**AlN (wurtzite): adjusting share of Al replaced by Ga to reach a chosen shear modulus**

At which share of Al replaced by Ga does AlN (wurtzite) have a shear modulus of 112.98 GPa, within 0.60 GPa? We answer this question with PBEsol calculations in VASP. The calculations are possible at 0, 25, 50, 75 and 100 % and at no other setting.

We start at 25 % and obtain 116.05 GPa.

The value lies above the target. Since a single run does not tell us the direction, we try 50 % next and obtain 112.88 GPa.

The result falls within the tolerance, so no further run is needed.